**Finding a target minimum direct gap among crystals that contain gallium**

The task was to find a crystal with a minimum direct gap of 0.5 eV, within 0.1 eV, among 14 crystals that contain gallium. Calculations used r2SCAN in the unnamed code, one crystal after another. A prior relaxation with PBEsol supplied the crystal structures. For each candidate, the mean atomic mass was known in advance. The table gives it.

```
candidate           mean atomic mass (u)
GaIn4P5 (R3m)                       68.4
Ga4InAs5 (R3m)                      76.8
VGaC2 (Cm)                          36.2
GaIn6P7 (R3m)                       69.7
GaCu2BiSe4 (I-4)                    90.2
Zn3GaInO6 (R3m)                     43.3
Al2Ga4AsP5 (Pmm2)                   46.9
ScAlGaN3 (P3m1)                     30.6
GaBiS3 (R3c)                        75.0
Rb4TaGaF12 (P-3m1)                  45.6
AlGa5As3P3 (Cm)                     57.8
Al2GaIn2P5 (R3m)                    50.8
ScGaO3 (C2/m)                       32.5
Sc4GaInN6 (Pm)                      37.4
```

Among crystals that contain gallium, a higher mean atomic mass had mostly gone with a smaller minimum direct gap in earlier results. We used this to choose.

The first candidate was GaIn4P5. Its minimum direct gap came out as 0.9 eV. Too high. The next candidate needed a higher mean atomic mass. Ga4InAs5 had 76.8 u and gave 0.5 eV. This was the one. It met the target of 0.5 eV, and the search ended after two runs.